## Screening of crystals with the rock-salt structure by lattice parameter a

This search looked among 13 crystals with the rock-salt structure for one with a lattice parameter a of 4.7921 Å, within 0.0800 Å, calculating one candidate after another with SevenNet-l3i5 in SevenNet 0.13.0.

The mean atomic mass of each candidate was already known and is listed below.

| candidate | mean atomic mass (u) |
|---|---|
| HfB | 94.7 |
| InSb | 118.3 |
| CeC | 76.1 |
| SnC | 65.4 |
| InBi | 161.9 |
| SrO | 51.8 |
| LiO | 11.5 |
| CuO | 39.8 |
| ErSb | 144.5 |
| TaAs | 127.9 |
| CrTe | 89.8 |
| InAs | 94.9 |
| LaSe | 108.9 |

Among crystals with the rock-salt structure, earlier results had shown that the lattice parameter a was mostly larger where the mean atomic mass was higher. The candidates were picked with this in mind.

For LaSe, the first candidate, the lattice parameter a came out as 6.1045 Å.

The value was above the target. A lower mean atomic mass was needed, and CuO, at 39.8 u, gave 4.2370 Å.

A linear estimate from the last two results pointed to a mean atomic mass of about 60.3 u. The nearest remaining candidate was SnC (65.4 u), which gave 4.7872 Å.

This was the crystal that was sought, and the search stopped after three runs.